Matching a required Fermi velocity within a set of crystals of space group I4/mmm

Among 11 crystals of space group I4/mmm, one is sought whose Fermi velocity equals 9.8 ×10⁵ m/s within 0.4 ×10⁵ m/s. The candidates are calculated one after the other with rev-vdW-DF2 in VASP.

Earlier calculations give the following values of volume per atom for the candidates.

| candidate | volume per atom (Å³) |
|---|---|
| CaGe2 | 24.253 |
| InSe | 25.187 |
| Ni2Pt | 12.384 |
| CuF | 11.923 |
| I | 37.918 |
| TiGe3 | 17.301 |
| Cl | 22.489 |
| AgF | 15.560 |
| AuF | 15.889 |
| HfSi2 | 16.064 |
| Rb | 85.646 |

Earlier results for crystals of space group I4/mmm show that those with a larger volume per atom mostly have a higher Fermi velocity. This guides the choice of candidates.

The first crystal calculated is Ni2Pt, with a result of 2.8 ×10⁵ m/s. Since the value is too low, a candidate with a larger volume per atom is chosen, namely I (37.918 Å³). The calculation gives 12.1 ×10⁵ m/s. The last two results, joined by a straight line, point to a volume per atom of about 31.603 Å³. The nearest candidate left is InSe (25.187 Å³), which gives 4.9 ×10⁵ m/s. The search therefore ends without a match. On the evidence of the results so far and the rule that guided the search, the wanted crystal should have a volume per atom between 25.187 Å³ and 37.918 Å³, yet none of the untried candidates falls within that interval. The closest value obtained was that of I, at 12.1 ×10⁵ m/s.